### Finding the thickness of a film with (010) faces at which ScAlN2 (Pmmn) reaches a target minimum direct gap

The task is to find the thickness of a film with (010) faces at which ScAlN2 (Pmmn) has a minimum direct gap of 1.139 eV, to within 0.020 eV. Calculations with PBEsol, performed in VASP, provide the answer. Calculations can be carried out only at the following settings: 4.4, 6.5, 8.7 and 10.9 Å.

We begin at 4.4 Å and obtain 1.439 eV.

An initial value above the target, obtained at the limit of the range, left settings on only one side to try. Next was 6.5 Å: 1.143 eV. With this value the target of 1.139 eV is met within the tolerance, and the search is finished.